At what strain along [001] under uniaxial stress does the mean nearest-neighbour distance of Ga2Au (antifluorite) reach 2.6810 Å, within 0.0004 Å? Calculations with PBE in Quantum ESPRESSO 7.5 answer this. Calculations can be done for -1.5, 0, +1.5 and +3 % and for no other setting.

The first run, at 0 %, gives 2.6831 Å. Current value: too high. Because stretching a crystal usually moves its atoms apart, we move to -1.5 %. Result: 2.6812 Å. Close enough to the target of 2.6810 Å. The search ends after two runs.